**Biaxial strain in the (11-20) plane needed for a given band gap in MgTi2GeO6 (R3)**

At what biaxial strain in the (11-20) plane does the band gap of MgTi2GeO6 (R3) come to 1.373 eV, within a tolerance of 0.010 eV? Calculations with PBEsol in GPAW are used to find out. Calculations for this entry are available only at -3, -1.5, 0, +1.5 and +3 %.

The opening run is made at 0 % and comes out at 1.516 eV. The result is above what is sought. To learn which way the setting should change, a second calculation is done at -1.5 %, which gives 1.430 eV. A linear estimate from the last two results puts the target near -2.5 %, so the next run is at -3 %, the closest setting available, and gives 1.367 eV. This meets the target of 1.373 eV within the tolerance, and the search is complete.